We look for a density of 2.7 g/cm³, within 0.1 g/cm³, among 14 crystals of space group Cm. Each candidate gets its own LDA calculation in VASP. For guidance, here is the known mean atomic mass of each candidate:

```
candidate      mean atomic mass (u)
NiCuRu2                          81
Si3GeSn3Pb2C3                    80
In2Cd3SnO8                       58
GaInTe3                         113
SiGe2Sn                          73
AlInSbP                          74
Al3B3P2N4                        19
ZnHg2SeS2                       102
In2Cd3GeO8                       55
Al3GaSbAs3                       62
Al3In2CuO8                       36
Sc2SiGeO7                        28
In2Cd3SiO8                       52
GaAl3As4                         56
```

Earlier work on crystals of space group Cm links mean atomic mass to density. A higher mean atomic mass mostly comes with a higher density. The choice of candidates follows this. We start with Si3GeSn3Pb2C3, which gives 6.5 g/cm³. Since the result is too high, the next choice is Al3In2CuO8, with a lower mean atomic mass of 36 u. The calculation gives 5.5 g/cm³. The result is above the target, so we pick a crystal with a lower mean atomic mass. This is Al3B3P2N4, with 19 u. It yields 2.7 g/cm³. This crystal is the one we were looking for. The search ends after three runs.